# Tuning the volume per atom of HfV2H4 (I4_1/a) by biaxial strain in the (001) plane

Search for the biaxial strain in the (001) plane that brings the volume per atom of HfV2H4 (I4_1/a) to 8.049 Å³, within 0.005 Å³, using r2SCAN calculations in VASP 6.6.1. The available settings are -1.5, -1, -0.5 and 0 %. No runs are possible between or beyond them.

Began at 0 % and got 8.084 Å³. -0.5 % next, because the value is too high and stretching a crystal usually gives it more volume. Result: 8.048 Å³. Inside the tolerance, so search finished. Total: two runs. For exactly 8.049 Å³, interpolation between the runs gives a setting of about -0.486 %.